The question is at which biaxial strain in the (001) plane the volume per atom of Na7LiB4O10 (P1) reaches 11.568 Å³, within 0.020 Å³. Calculations with PBE in VASP answer it. Runs are available only at -2, -1, 0, +1 and +2 %.

Starting at +2 %, the calculation gives 11.813 Å³. The last result was too high. The next setting was chosen on the side indicated by a known effect. That effect is that stretching a crystal usually gives it more volume. With +1 %, the value is 11.694 Å³. The last two runs, joined by a straight line, point to about -0.1 %. The next run is at 0 %, the nearest setting. It gives 11.570 Å³. No further runs are needed. The tolerance is met.